This section shows how the biaxial strain in the (010) plane needed for a band gap of 1.07 eV in AlGa2InP4 (Pm) can be found by calculation. We accept a deviation of 0.01 eV and use PBE in VASP. Only the settings 0, +0.5, +1 and +1.5 % are available for the calculations.

To begin with, we try +1.5 %, and the result is 0.88 eV. With the first run at an end of the range and its result too low, the remaining candidates lie on one side. +1 % is run next and gives 0.95 eV. A straight line through the last two results reaches the target at about +0.14 %. The nearest available setting is 0 %, which gives 1.07 eV. Since this value is close enough to the target of 1.07 eV, the search is complete. It took three runs.